## A wanted band gap among crystals that contain sulfur: work so far

The task is to find, among 12 crystals that contain sulfur, a crystal whose band gap is 1.3 eV to within 0.1 eV. Each candidate is calculated separately using VASP 6.6.1 with r2SCAN. Here are the known values of the formation energy for the candidates, taken from earlier calculations.

| candidate | formation energy (eV/atom) |
|---|---|
| HgPt2S3 (P-3m1) | -0.45 |
| GaHgSbS (R3m) | -0.29 |
| CuS (zinc blende) | -0.29 |
| InAgS2 (I-42d) | -0.58 |
| HfSnS4 (C2/c) | -1.00 |
| CaYSbS (P4/mmm) | -1.81 |
| Sn2SeS3 (R-3m) | -0.47 |
| Mg2SeS (C2/c) | -1.56 |
| Cs2Y2S3O (Pm) | -2.30 |
| Na2SrPbS4 (I-42m) | -1.19 |
| Al4Cu4Se7S (Imm2) | -0.77 |
| CdZnS2 (Ima2) | -0.86 |

Earlier results for crystals that contain sulfur indicate that the band gap tends to be smaller when the formation energy is higher, so I chose candidates with this in mind. Starting with Na2SrPbS4, I get 2.1 eV for the band gap. Above target, so the next candidate is Al4Cu4Se7S, with a higher formation energy of -0.77 eV/atom. It gives 1.3 eV. This is the crystal I was looking for, so the search ends after two runs.